### Finding a wanted bulk modulus among elemental crystals

Which of 12 elemental crystals has a bulk modulus of 40.4 GPa, within 10.0 GPa? We calculate the bulk modulus one candidate at a time with revPBE in GPAW.

From earlier calculations we already know the volume per atom of each candidate:

```
candidate     volume per atom (Å³)
Al (fcc)                    16.744
Zr (fcc)                    23.560
Ge (diamond)                24.448
Au (fcc)                    18.524
W (bcc)                     16.253
Nb (bcc)                    18.306
Sn (diamond)                37.436
Pt (fcc)                    15.818
Ta (bcc)                    18.558
Ir (fcc)                    14.576
Cu (fcc)                    12.374
Mo (bcc)                    15.909
```

Among elemental crystals, a larger volume per atom has mostly gone with a lower bulk modulus in earlier results, which helps us decide what to try.

We start with Ta, whose bulk modulus comes out as 188.9 GPa.

We need to come down, so we try a larger volume per atom: Ge at 24.448 Å³, which gives 57.1 GPa.

Since the result is above the target, we pick a crystal with a larger volume per atom, namely Sn (37.436 Å³). It gives 33.8 GPa.

That lies close enough to 40.4 GPa, so this is the crystal the search was meant to find.